**Matching a required band gap within a set of crystals that contain cadmium**

Here the search runs over 10 crystals that contain cadmium. The aim is a band gap of 6.402 eV, within 0.200 eV, and each candidate is calculated separately with GLLB-SC in GPAW. The crystal structures had been relaxed beforehand with another method, PBEsol.

The mean atomic mass is already known for all candidates. It is listed in the following table.

```
candidate     structure  mean atomic mass (u)
ZnCdSnO4           Imma                  51.5
Zn2CdS3            P3m1                  56.6
Zn6Cd2TeSeS6         Pm                  63.5
Na2CdCl4           Pbam                  42.9
Cd2TeSe             R3m                 107.8
Na2CdSnSe4         C2/m                  74.1
CaCdS2O8           Amm2                  28.7
Zn2Cd2TeSe2S       P3m1                  84.1
Cd4Te3Se             Cc                 113.9
CdS              P6_3mc                  72.2
```

Earlier results for crystals that contain cadmium show that those with a higher mean atomic mass mostly have a smaller band gap. This guides the choice of the next candidate.

The first candidate is Zn2Cd2TeSe2S, whose band gap comes out as 1.083 eV. Too low. Following the rule of thumb, we choose Na2CdCl4, whose mean atomic mass of 42.9 u is lower, and find 6.501 eV. This crystal satisfies the search, which ends here after two runs.